Selecting from point defects in crystals that contain sulfur by change in volume per atom

This search aimed to find, among 11 point defects in crystals that contain sulfur, one whose change in volume per atom came within 0.3 % of 3.1 %. Each candidate was calculated in turn with MACE-MPA-0 using MACE 0.3.16.

The distance to the site's neighbours of each candidate was already known from earlier calculations and is listed below.

| candidate | crystal structure | defect | mean distance to neighbours (Å) |
|---|---|---|---|
| Nb4PC2S | P-6m2 | B-doped, +2.4% biaxial strain in the (0001) plane, cell of 32 atoms | 2.282 |
| Mg3Te2S | P3m1 | As-doped, cell of 24 atoms | 2.540 |
| HfSnS4 | Imma | P-doped, cell of 24 atoms | 2.582 |
| HfSn3S8 | R-3m | Bi-doped, cell of 24 atoms | 2.773 |
| EuS | rock salt | 12.5% Sb | 3.059 |
| MgCdS2 | R3m | Se-doped, cell of 28 atoms | 2.628 |
| Mg3Zn2CdS6 | P3m1 | 16.7% I | 2.920 |
| CuAsS | Pnma | Fe-doped, cell of 24 atoms | 2.330 |
| MoSn3S8 | R-3m | 12.5% Br | 2.950 |
| LiGaSeS | Pmn2_1 | Pb-doped, cell of 32 atoms | 2.857 |
| Zn3Cd3SeS5 | P3m1 | P-doped, cell of 36 atoms | 2.480 |

Previous results for point defects in crystals that contain sulfur indicated that the distance to the site's neighbours and the change in volume per atom mostly rose together, with a larger distance to the site's neighbours usually meaning a larger change in volume per atom. This informed the selection.

First, EuS with 12.5% Sb was calculated, with a result of 6.2 %. This was too high, so a crystal with a smaller distance to the site's neighbours was tried next: Pb-doped LiGaSeS, with a distance to the site's neighbours of 2.857 Å. It gave 4.1 %. Based on a linear estimate from the last two results, the target corresponded to a distance to the site's neighbours of about 2.761 Å. Next came Bi-doped HfSn3S8, the nearest remaining candidate (2.773 Å), which gave 3.0 %. This crystal met the target within the tolerance, which concluded the search after three runs.